Screening crystals of three elements by volume per atom

Target: a volume per atom of 25.4 Å³, within 0.6 Å³, among 8 crystals of three elements. Candidates were calculated one by one with PBE in VASP.

The mean atomic mass is already known for each candidate:

```
candidate         mean atomic mass (u)
Hg2Ru2O7 (Fd-3m)                    65
Fe2SeS (P-6m2)                      56
LaAsTe (Pnma)                      114
Nb2VN3 (Cm)                         46
Dy2FeC4 (Ibam)                      61
MgZnO2 (Pmmn)                       30
VCu3Se4 (P-43m)                     70
LaTaO4 (I-4m2)                      64
```

The choice is guided by earlier results for crystals of three elements: in these, a higher mean atomic mass usually comes with a larger volume per atom. First up is Hg2Ru2O7: its volume per atom comes out at 12.5 Å³. The result is below the target, so we moved to LaAsTe, whose mean atomic mass is higher at 114 u. It gives 28.8 Å³. Above the target, hence a lower mean atomic mass: VCu3Se4, with 70 u, gives 22.5 Å³. The closest result was 22.5 Å³, obtained for VCu3Se4. That is not close enough, as the results and the guiding rule indicate a mean atomic mass between 70 u and 114 u, and no candidate left untried lies in that range. The search therefore closes without a result.